## Mean nearest-neighbour distance across crystals that contain cobalt: search for a target value

The task was to identify, among 13 crystals that contain cobalt, a crystal with a mean nearest-neighbour distance of 2.5663 Å ± 0.0200 Å. I calculated candidates one by one using r2SCAN in the unnamed code.

Known mean atomic mass of the candidates:

| candidate | structure | mean atomic mass (u) |
|---|---|---|
| Al4CoRu3 | Im-3m | 58.76 |
| HfV3Co4 | Im-3m | 70.88 |
| FeCoB2 | Pmn2_1 | 34.10 |
| Co2RuSi6 | P-3m1 | 43.05 |
| Al2Co | I4/mmm | 37.63 |
| CoNi3Si8 | Pmmm | 38.31 |
| CoNiPt4 | P4/mmm | 149.66 |
| CoS | NiAs type | 45.50 |
| CeCo2Si2 | I4/mmm | 62.83 |
| CoF2 | P4_2/mnm | 32.31 |
| Hf3CoNiSi3 | Cmc2_1 | 92.17 |
| Al8CoNi3 | Pm-3m | 37.57 |
| Co3NiSi8 | Cmmm | 38.35 |

Earlier results for crystals that contain cobalt show that those with a higher mean atomic mass mostly have a larger mean nearest-neighbour distance. I use this to guide the choice.

My first calculation was for Al2Co. It gave 2.4789 Å. Since the value falls short of the target, I took Al4CoRu3, whose mean atomic mass is higher at 58.76 u. The result was 2.5556 Å. That matches the target of 2.5663 Å within the tolerance, so this is the crystal I was after.